We sought the biaxial strain in the (0001) plane at which the density of Cd4Hg2Te5Se (P3m1) reaches 6.42 g/cm³ to within 0.02 g/cm³, using PBEsol calculations in VASP. Runs are available at -2.4, -1.2, 0, +1.2 and +2.4 % and at no other settings.

At 0 %, the initial run gave a value of 6.51 g/cm³. It is known that stretching a crystal usually lowers its density. With the current value too high, the search moved to +2.4 %, where the result was 6.34 g/cm³. From a linear estimate through the last two runs, the target should be reached at roughly +1.3 %. At +1.2 %, the closest accessible setting, the value was 6.42 g/cm³. With this value inside the tolerance, the search was concluded.

The following table gathers every run mentioned in this section, arranged in the order in which each was made.

```
strain (%)  density (g/cm³)
0                      6.51
2.4                    6.34
1.2                    6.42
```